Here 11 crystals of space group C2/m that contain copper are screened for a maximum zone-centre phonon frequency without LO shift of 374.36 cm⁻¹, within 6.00 cm⁻¹. The maximum zone-centre phonon frequency without LO shift of each candidate is computed separately with PET-OMat-S in UPET. The candidates and their known mean atomic masses are listed below.

| candidate | mean atomic mass (u) |
|---|---|
| NiCu7 | 62.9 |
| Al4Cu5Ir | 61.8 |
| Cu5Au2 | 101.7 |
| MnCuB8 | 20.5 |
| NiCu6 | 62.9 |
| Co2Cu | 60.5 |
| ZnCuS2 | 48.3 |
| Ni2Cu5 | 62.2 |
| Sr2CaMgCu4Sb4 | 81.7 |
| Co2Cu4Ag | 68.6 |
| Al5NiCu4 | 44.8 |

The choice of candidates rests on earlier results for crystals of space group C2/m that contain copper. In these, the maximum zone-centre phonon frequency without LO shift is mostly lower where the mean atomic mass is higher.

1. The first calculation is for Ni2Cu5. It yields a maximum zone-centre phonon frequency without LO shift of 266.35 cm⁻¹.
2. Being below the target, this calls for a candidate with a lower mean atomic mass. ZnCuS2, at 48.3 u, gives 319.43 cm⁻¹.
3. A result that is too low calls for a lower mean atomic mass. The candidate Al5NiCu4 has 44.8 u. It yields 377.38 cm⁻¹.

This crystal is therefore the one that was sought.